# Search among crystals that contain bromine for a given volume per atom

Of 12 crystals that contain bromine, one is sought whose volume per atom comes to 36.361 Å³, within 0.700 Å³. Each candidate is calculated in turn with r2SCAN in VASP. Known values of the mean atomic mass for all candidates:

| candidate | structure | mean atomic mass (u) |
|---|---|---|
| Cu4Br3Cl | Pm-3m | 66.17 |
| Cs3P2Br4Cl5 | P1 | 68.40 |
| Na2BrCl | P4/nmm | 40.33 |
| CsAuBr3 | I4/mmm | 113.92 |
| CsSn2AsBr2 | P-6m2 | 100.84 |
| CsAg2IBrCl | Amm2 | 98.48 |
| Cs2SnPbBr6 | P4/mmm | 107.12 |
| CsBr | rock salt | 106.41 |
| RbBr | CsCl type | 82.69 |
| Mg4IBr7 | Cm | 65.29 |
| CaBrCl | half-Heusler | 51.81 |
| RbPbBr3 | Pnma | 106.48 |

The search is guided by a trend seen in earlier results for crystals that contain bromine: where the mean atomic mass is higher, the volume per atom is mostly larger as well. The first candidate is Na2BrCl, with a volume per atom of 24.000 Å³. Too low, so the search moves to a higher mean atomic mass. The choice is RbBr, with 82.69 u, which gives 35.178 Å³. This is too low, so the next candidate has a higher mean atomic mass: CsAg2IBrCl, at 98.48 u. It gives 36.321 Å³. Its result meets the target of 36.361 Å³ within the tolerance, and the search among the crystals ends.